Task: find the pressure at which the lattice parameter a of BaZrN2 (P4/nmm) reaches 4.111 Å, within 0.007 Å. Calculations with PET-OMat-S in UPET 0.3.1 answer this. Only the following settings are available for runs: 0, 4, 8, 12 and 16 GPa.

The search begins at 0 GPa, with a result of 4.184 Å. The current value is too high, and pressure usually shortens the lattice parameters. The search therefore moves to 8 GPa. The result there is 4.107 Å. With this result inside the tolerance, the search ends. It took two runs. Between the runs, interpolation gives about 7.58 GPa for exactly 4.111 Å.